Finding the strain along [0001] under uniaxial stress at which Ga3AlN4 (P3m1) reaches a target band gap

This search varies the strain along [0001] under uniaxial stress for Ga3AlN4 (P3m1) until its band gap comes within 0.01 eV of 2.52 eV. Each run uses r2SCAN in GPAW. Structure relaxation precedes these calculations and uses PBE. Runs are possible only at -1, 0, +1 and +2 %.

At 0 %, the first result is 2.73 eV.

The value is too high. To learn which way it moves, we run at +2 % as well and obtain 2.53 eV.

This lies within the tolerance, so the search ends after two runs.